The search covers 13 point defects in crystals that contain oxygen. Target: a substitution energy of 4.409 eV, within 0.300 eV. Each run is one PBEsol calculation in GPAW for one candidate.

The table lists the change in volume per atom for each candidate. These values come from earlier calculations.

| candidate | crystal structure | defect | change in volume (%) |
|---|---|---|---|
| ScAlIn2O6 | R3 | Sn-doped, cell of 40 atoms | 1.438 |
| ZrTi3O8 | C222 | In-doped, cell of 36 atoms | 2.557 |
| ScTa2AlO8 | Imm2 | Nb-doped, cell of 36 atoms | -0.122 |
| SiGeO4 | Cmmm | N-doped, cell of 24 atoms | 0.778 |
| TaBO4 | I4_1/amd | Cd-doped, cell of 36 atoms | 4.369 |
| GeSn3O8 | Immm | H-doped, cell of 24 atoms | 2.342 |
| YNbO4 | P2/c | W-doped, cell of 24 atoms | 0.127 |
| Cd2SnO4 | Pbam | Bi-doped, cell of 28 atoms | 2.336 |
| ZrHfGe2O8 | I-4m2 | Al-doped, cell of 36 atoms | -0.102 |
| HfSnO4 | Cmmm | N-doped, cell of 24 atoms | 1.089 |
| BiFeO3 | R3c | Ni-doped, cell of 30 atoms | -1.513 |
| La2O3 | P-3m1 | Y-doped, cell of 30 atoms | -1.477 |
| ZrO2 | Ccce | Bi-doped, +2% biaxial strain in the (110) plane, cell of 24 atoms | 1.303 |

We use a trend from earlier results. In point defects in crystals that contain oxygen, the substitution energy is mostly higher when the change in volume per atom is larger.

First candidate: Nb-doped ScTa2AlO8. Result: 0.511 eV. The result is below the target. Next: a crystal with a larger change in volume per atom, namely Bi-doped Cd2SnO4 (2.336 %). Result: 2.486 eV. Since the result is too low, we choose a crystal with a larger change in volume per atom. This is In-doped ZrTi3O8, at 2.557 %. Its result is 6.856 eV. Since the result is too high, we choose a crystal with a smaller change in volume per atom. This is H-doped GeSn3O8, at 2.342 %. Its result is 4.143 eV. This meets the target. H-doped GeSn3O8 gives 4.143 eV. The search took four runs.